We want the volume per atom of ZrTiPb2O6 (P4mm) to be 13.48 Å³, within 0.01 Å³. The question is which biaxial strain in the (001) plane gives this. Calculations with PBEsol in Quantum ESPRESSO answer it. A calculation is possible at -0.8, 0, +0.8 and +1.6 %, but at no other setting.

The first run is at 0 %. It gives 13.43 Å³.

The value so far is too low. We know that stretching a crystal usually gives it more volume. So the next setting is +0.8 %, on the side this points to. It gives 13.48 Å³. This is within the tolerance, so the search ends.